Which biaxial strain in the (100) plane gives NbGaPb2O6 (P4/mmm) a minimum direct gap of 2.763 eV? A deviation of up to 0.008 eV is accepted. The minimum direct gap is calculated with HSE06@PBE in GPAW 26.7.0. The structures were relaxed beforehand with PBEsol. Only -0.5, 0, +0.5 and +1 % are open to calculation.

We start at 0 % and get 2.712 eV. That is too low. One run does not show which way to go, so we try -0.5 %. This gives 2.659 eV.

A linear estimate from the last two points gives about +0.48 %. We run the closest available setting, +0.5 %, and get 2.762 eV. That is within the tolerance, so no further run is needed. Total: three runs.

The runs, in the order they were carried out, are collected here.

```
strain (%),minimum direct gap (eV)
0,2.712
-0.5,2.659
0.5,2.762
```